Using PBEsol in GPAW 26.7.0, the maximum zone-centre phonon frequency without LO shift was computed candidate by candidate to find, among 9 crystals of space group P4/mmm, one at 266.72 cm⁻¹ within 6.00 cm⁻¹.

For all candidates, the mean atomic mass was available beforehand and is listed below.

| candidate | mean atomic mass (u) |
|---|---|
| MgCdS2 | 50 |
| MgGeTeSe | 76 |
| Mn2CdSi | 63 |
| CdSnSe2 | 97 |
| NaSb | 72 |
| Ge4Se3S | 70 |
| TaRh | 142 |
| SnPb3Te3Se | 150 |
| CsCd4P3 | 84 |

Candidates were chosen according to earlier findings for crystals of space group P4/mmm, in which a higher mean atomic mass mostly accompanied a lower maximum zone-centre phonon frequency without LO shift. The calculation for SnPb3Te3Se, the first candidate, yielded 118.45 cm⁻¹. The result fell short of the target, so a candidate with a lower mean atomic mass was calculated next. For CsCd4P3, with 84 u, the result was 264.62 cm⁻¹. This crystal was accordingly the one sought, and no further candidates were examined after two runs.